We sought the pressure at which the mean nearest-neighbour distance of NaS (P6_3/mmc) reached 2.4673 Å to within 0.0040 Å, using SevenNet-l3i5 calculations in SevenNet 0.13.0. Runs were possible only at 0, 2, 4 and 6 GPa.

The first run, at 0 GPa, gave 2.5389 Å. The value was too high. Since pressure usually brings the atoms closer together, the next run used 4 GPa, which gave 2.4773 Å. The previous step fell short, so 6 GPa, further along, came next. It gave 2.4587 Å. The target of 2.4673 Å fell between the results of two adjacent settings, 4 GPa and 6 GPa. Neither was within the tolerance, so the search found no setting. The closest result, 2.4587 Å, came from 6 GPa. A linear estimate placed the target near 5.1 GPa.